Goal: find the biaxial strain in the (001) plane at which the minimum direct gap of WMoO6 (Pmm2) reaches 0.616 eV, within 0.020 eV. Calculations with PBEsol in VASP answer this. We can run at -4.5, -3, -1.5 and 0 %, nothing in between.

The first run, at 0 %, gives 0.565 eV.
-1.5 % comes next, because the first run, made at an extreme setting, gave too low a value and left settings on one side only. Result: 0.646 eV.
No setting meets the target of 0.616 eV. The results of -1.5 % and 0 %, neighbouring settings, lie on either side of it, but neither is within the tolerance. Closest is -1.5 %, with 0.646 eV. A straight line between the two results reaches 0.616 eV at about -0.9 %.